We ask at which thickness of a hydrogen-capped film with (11-20) faces the ionisation energy of Si3Ge (P3m1) reaches 5.75 eV, within 0.05 eV. LDA calculations in GPAW answer this. Calculations are available only at 3.8, 5.8, 7.7 and 9.6 Å.

We start at 5.8 Å. This gives 5.27 eV. This is too low. One run does not show which way to go. A second run at 7.7 Å gives 4.95 eV.

This step went in the wrong direction. At 3.8 Å, on the other side, the result is 5.72 eV. The target is reached within the tolerance. In total, three runs were made.